**Screening single layers that contain selenium for a given electron affinity**

Which of 14 single layers that contain selenium has an electron affinity of 4.31 eV, within 0.06 eV? The electron affinity is calculated with LDA in GPAW, one candidate at a time. Before these calculations, all structures had been relaxed with PBE+D3(BJ).

Earlier calculations give the band gap of each candidate:

| candidate | band gap (eV) |
|---|---|
| P2Se3 | 1.9 |
| ZrHfSe3S | 0.4 |
| SnSe2 | 0.6 |
| GeAsSe | 1.8 |
| BiSb3Te5Se | 0.6 |
| Y2Te2Se | 0.7 |
| In3Se2S | 1.6 |
| BiSb3Te4Se2 | 0.6 |
| Zr2Se3S | 0.2 |
| ZrHf2Se3S3 | 0.5 |
| HfSn2Se6 | 0.2 |
| ZrHf2Se4S2 | 0.4 |
| Hf4Se3S5 | 0.7 |
| TiPtSnSe6 | 0.4 |

The choice of the next candidate follows a trend from earlier results for single layers that contain selenium: where the band gap is larger, the electron affinity is mostly smaller.

The search starts with ZrHfSe3S, which gives 5.42 eV. The value is too high. The candidate GeAsSe has a larger band gap, 1.8 eV, and its result is 4.07 eV. Fitting a straight line to the last two points places the target near a band gap of 1.6 eV. In3Se2S, with 1.6 eV, is nearest among those left and yields 4.53 eV. No match was found in this search. Based on the computed values and the rule used to pick candidates, the crystal sought should have its band gap between 1.6 eV and 1.8 eV. The untried candidates all lie outside this range. In3Se2S came closest, with 4.53 eV.